The task: find which of 16 crystals that contain zirconium reaches a longitudinal speed of sound of 7.314 km/s, within 0.100 km/s, calculating one candidate at a time with PET-MAD-S 1.6 in UPET.

Known values of mean atomic mass for the candidates:

```
candidate          mean atomic mass (u)
Li2ZrWO6 (R3)                     38.49
ZrHf4TiN4 (Pm)                    90.91
ZrNbN2 (P-3m1)                    53.04
ZrHf2TiN4 (Pmm2)                  69.01
YZrHf2 (P-6m2)                   134.28
YZrHCl (R3m)                      54.15
ZrPdSi2 (Pmc2_1)                  63.45
ZrNbGe4 (F222)                    79.11
ZrHfNb2N4 (Pmm2)                  63.94
Zr2HfTiN4 (Imm2)                  58.10
Zr5TiN6 (C2/m)                    49.00
ZrNb2CN2 (I4/mmm)                 52.84
ZrHfMo2N4 (P2/m)                  64.71
Zr3Ta5Si8 (Pm)                    87.69
ZrTaCN (P4/mmm)                   74.55
Zr4HfN5 (R-3m)                    61.34
```

For crystals that contain zirconium, earlier results link a higher mean atomic mass to lower values of longitudinal speed of sound in most cases, which guides the choice of candidate. Calculated first, Zr4HfN5 gives 6.755 km/s. That is too low, so a crystal with a lower mean atomic mass comes next: Zr5TiN6, with 49.00 u. It gives 7.523 km/s. A linear estimate from the last two results points to a mean atomic mass of about 52.36 u. The nearest remaining candidate is ZrNb2CN2, at 52.84 u, which gives 7.333 km/s. This crystal is the one looked for, found after three runs.